Runs with MACE-MPA-0+D3(BJ) in MACE 0.3.16 were used to locate the pressure at which the lattice parameter c of Al2InP3 (P3m1) equals 9.578 Å to within 0.010 Å. We can run the calculations at 0, 2, 4, 6 and 8 GPa and at no other setting.

I started at 0 GPa, which gives 9.711 Å. So far the value is too high. The next setting follows from the fact that pressure usually shortens the lattice parameters, which points to 4 GPa. Its result is 9.577 Å. This is close enough to 9.578 Å, and the search ends after two runs. An interpolation between the runs puts the exact value of 9.578 Å at roughly 3.97 GPa.